The question is which biaxial strain in the (100) plane brings the mean nearest-neighbour distance of MnNiF4 (Cmmm) to 2.026 Å, within 0.001 Å. Calculations with PBEsol in VASP answer it. The set of possible settings is limited to 0, +0.75, +1.5 and +2.25 %.

Starting at 0 % yields 2.017 Å. The value so far is too low. It is known that stretching a crystal usually moves its atoms apart. This points to +1.5 %. The run there gave 2.035 Å.

The linear estimate from the last two runs is about +0.75 %. The closest setting on offer is +0.75 %. The result is 2.026 Å. This is within the tolerance. The search ends.